The aim is to find the biaxial strain in the (0001) plane at which AlAg (WC type) has a volume per atom of 16.746 Å³, to within 0.030 Å³. I use PET-MAD-S 1.6 in UPET 0.3.1. Available settings: 0, +0.8, +1.6 and +2.4 %. Calculations at other settings are not possible.

Run one, at 0 %: 16.549 Å³. Result so far: too low. It is known that stretching a crystal usually gives it more volume, which points to +1.6 %. That run gives 16.822 Å³. Drawing a straight line through the last two results puts the target near +1.15 %. At +0.8 %, the nearest setting, I obtain 16.683 Å³. I found no setting that works. The target of 16.746 Å³ lies between the results for +0.8 % and +1.6 %, which are neighbours in the list, yet both miss the tolerance. Closest: +0.8 %, with 16.683 Å³. Linear interpolation puts the target near +1.16 %.